Pressure as a control on the density of In5Ni2Ag2Bi (P3m1)

Using PBEsol in VASP, we look for the pressure that brings the density of In5Ni2Ag2Bi (P3m1) to 9.224 g/cm³, allowing a tolerance of 0.010 g/cm³. No settings other than 0, 0.5, 1, 1.5 and 2 GPa were considered in the runs.

The first run, at 0 GPa, gives 8.992 g/cm³. The current value is too low, and the physics offers a clear guide here: pressure raises the density. Following this, the search turns to 0.5 GPa, where the value is 9.053 g/cm³. A straight line through the last two runs reaches the target at about 1.90 GPa. The nearest available setting is 2 GPa, which gives 9.231 g/cm³. That result is close enough to the target, so no further runs are needed. In total the search took three runs.